Using MACE-MPA-0 in MACE 0.3.16, we searched for the biaxial strain in the (0001) plane at which the volume per atom of SiO2 (P3_221) equalled 12.36 Å³ within 0.05 Å³. Calculations were limited to the settings -4.5, -3, -1.5 and 0 %.

The first run, at 0 %, gave 13.37 Å³.

Given a value that was too high, and given that stretching a crystal usually gives it more volume, the search moved to -3 %. The calculation returned 12.68 Å³.

A straight line through the last two runs reached the target at about -4.4 %. The nearest available setting was -4.5 %, which gave 12.33 Å³.

The value was within the tolerance of the target, which ended the search.